The aim is to find the biaxial strain in the (110) plane at which the density of YO (zinc blende) reaches 4.865 g/cm³, within 0.006 g/cm³. Calculations with CHGNet 0.3.0 in the chgnet package are used to answer this. Only the settings -2, -1, 0, +1 and +2 % were available for the runs.

The first run, at 0 %, gives 4.820 g/cm³. At this point the result is too low. It is known that stretching a crystal usually lowers its density. This points the search toward -2 %, where the value is 4.866 g/cm³. This meets the target of 4.865 g/cm³ within the tolerance, so the search stops after two runs.